**Matching a required Young's modulus within crystals of space group P-3m1**

The search covers 9 crystals of space group P-3m1. Young's modulus is calculated successively with r2SCAN in the unnamed code until a value within 7.00 GPa of 80.80 GPa is found.

The table lists the volume per atom of every candidate, taken from earlier calculations.

| candidate | volume per atom (Å³) |
|---|---|
| BaSr2MgGe2O8 | 13.896 |
| MgCdS2 | 19.164 |
| Hf2TiCN2 | 11.224 |
| Pb3Te2S | 31.903 |
| Zr4Al2CN | 16.887 |
| YGa2N3 | 11.112 |
| Nb4Si2CN | 13.817 |
| Lu2O3 | 12.678 |
| Ba3ZrSn2O9 | 14.342 |

Among crystals of space group P-3m1, a larger volume per atom has mostly gone with a lower Young's modulus in earlier results, and the search uses this.

The search starts with Nb4Si2CN, which gives 263.14 GPa. Since the value is above the target, Zr4Al2CN is chosen for its larger volume per atom (16.887 Å³). Result: 238.79 GPa. The value is too high. MgCdS2, whose volume per atom is larger at 19.164 Å³, is calculated next and gives 79.86 GPa. With 79.86 GPa, MgCdS2 meets the target of 80.80 GPa after three runs.